Search for a target mean nearest-neighbour distance in a set of crystals that contain cobalt

Which of 14 crystals that contain cobalt has a mean nearest-neighbour distance of 2.0851 Å, within 0.0100 Å? The mean nearest-neighbour distance is calculated for one candidate at a time with PBEsol in the unnamed plane-wave code. The table below gives the known mean atomic mass for every candidate.

```
candidate,mean atomic mass (u)
CoNiSi2Ge2 (R-3m),53.2
Ti4Co4SbAs3 (P-43m),64.5
CoNi2PtMo4 (P4/mmm),94.4
CoO (rock salt),37.5
Fe3Co10Pt (P3m1),68.0
In2Co2Au (P3m1),108.9
Ti3Co2Cu (P4/mmm),54.2
CoGe2 (I4/mmm),68.1
VCoSi (Pnma),46.0
CaCoNiSn2 (I-4m2),79.0
Co2Ni2Pd (R-3m),68.3
CoPd3Si8 (Pm-3m),50.2
MnFe2Co4Ni5 (Pmmm),58.0
Nb3Co6NiW3 (Cm),95.6
```

For crystals that contain cobalt, previous results indicate that the mean nearest-neighbour distance is mostly larger where the mean atomic mass is higher. The choice of candidates is guided accordingly. CoGe2 is calculated first. Its mean nearest-neighbour distance is 2.5332 Å. The last value being too high, CoO follows, with a lower mean atomic mass of 37.5 u. It returns 2.0831 Å. With this result inside the tolerance, the crystal is identified and the search stops.